The question here is at which pressure the lattice parameter c of BaNi2As2 (I4/mmm) reaches 9.7856 Å, within 0.0900 Å, and calculations with PBEsol in GPAW are used to answer it. Runs are possible at no settings other than 0, 4, 8 and 16 GPa, so the question can be answered only to within the spacing of this set.

Starting at 0 GPa, one obtains 11.6445 Å. It is known that pressure usually shortens the lattice parameters. With the current value too high, this fixes the side on which the search must continue, and the run with 4 GPa returned 11.3003 Å. Since the last step moved towards the target without reaching it, the setting is carried on to 8 GPa, which yields 10.8463 Å. Drawing a straight line through the last two points, one expects the target near 17.3 GPa. The run at 16 GPa, the nearest setting to this, yields 9.8326 Å. This meets the target 9.7856 Å within the tolerance, which concludes the search after four runs.